### Locating the strain along [11-20] under uniaxial stress at which Ga2SeS (P-6m2) attains a required volume per atom

The aim here is to find the strain along [11-20] under uniaxial stress for which Ga2SeS (P-6m2) has a volume per atom of 22.923 Å³, to within 0.010 Å³. Calculations were carried out with GPAW 26.7.0 at the PBE+D3(BJ) level. Runs are available at -2.4, -1.6, -0.8 and 0 % and at no other settings.

Starting at 0 %, we obtain 23.120 Å³.

Because stretching a crystal usually gives it more volume, a result that is too high points towards -0.8 %. The calculation at that setting gives 23.024 Å³.

A linear estimate based on the last two points places the target near -1.64 %. We therefore ran at -1.6 %, the closest setting available, and obtained 22.924 Å³.

This lies within the tolerance, and the search ends here.